Which strain along [001] under uniaxial stress gives Y3Si6N11 (P4bm) a density of 4.118 g/cm³, within 0.006 g/cm³? To find out, we calculate the density with MACE-MPA-0+D3(BJ) in MACE 0.3.16 at several settings. Only the settings -2, -1, 0, +1 and +2 % are open to calculation, and no values in between can be tried.

Starting at 0 %, we find 4.158 g/cm³.
So far the value is too high. Physics gives a clear hint here: stretching a crystal usually lowers its density. Following that hint, we move to +2 % and obtain 4.100 g/cm³.
Drawing a straight line through the last two results, we expect the target at roughly +1.4 %. We run at +1 %, the closest available setting, and obtain 4.129 g/cm³.
Linear interpolation between +1 % and +2 % suggests the target of 4.118 g/cm³ would be reached at about +1.4 %, but that is not one of the available settings. Neither +1 % nor +2 % lands within the tolerance. The closer one is +1 %, which gives 4.129 g/cm³.